This search goes through 12 crystals of two elements to find one with a minimum direct gap of 3.91 eV within 0.20 eV. The calculations use optB88-vdW in CP2K 2026.2, one crystal at a time.

Previous calculations have established the volume per atom of each candidate. These values are collected here.

| candidate | volume per atom (Å³) |
|---|---|
| MgF2 (rutile) | 11.39 |
| HfS2 (P6_3mc) | 22.55 |
| SF6 (Im-3m) | 13.48 |
| SiO2 (P6_222) | 13.81 |
| SiO2 (I-42d) | 14.33 |
| SnS2 (P6_3mc) | 23.63 |
| KSe (P-62m) | 34.45 |
| BaO (rock salt) | 21.67 |
| WSe2 (P6_3mc) | 21.47 |
| SrH2 (Pnma) | 14.74 |
| InF3 (R-3c) | 14.55 |
| InSe (C2/m) | 28.04 |

The choice of candidates is guided by earlier results for crystals of two elements, in which a larger volume per atom mostly came with a smaller minimum direct gap.

We start with SiO2 (P6_222), which gives 6.48 eV.

That is above the target, so we choose BaO, whose volume per atom of 21.67 Å³ is larger. It gives 2.11 eV.

This is too low, so a crystal with a smaller volume per atom is next: SrH2, whose volume per atom is 14.74 Å³. It gives 4.02 eV.

It matches the target of 3.91 eV within the tolerance, and the search stops after three runs.